The aim is to find the share of Sn replaced by Ge at which CdSnAs2 (I-42d) has a mean nearest-neighbour distance of 2.507 Å, to within 0.006 Å. The runs use MS-PBEl in VASP. Only the settings 0, 25, 50, 75 and 100 % are available, so the search is limited to these values.

At 25 %, the first result is 2.588 Å. Too high so far. To learn which way to move, we add a run at 0 %, which gives 2.650 Å. From the last two runs, a linear estimate points to 58 %. Rounding to the nearest available setting, we run at 50 % and obtain 2.537 Å. The linear estimate from the last two runs puts the target near 63 %. We run at 75 %, the closest setting available, and get 2.521 Å. A straight line through the last two runs reaches the target at about 97 %. The nearest available setting is 100 %, which gives 2.506 Å. This is within the tolerance, so the search ends here.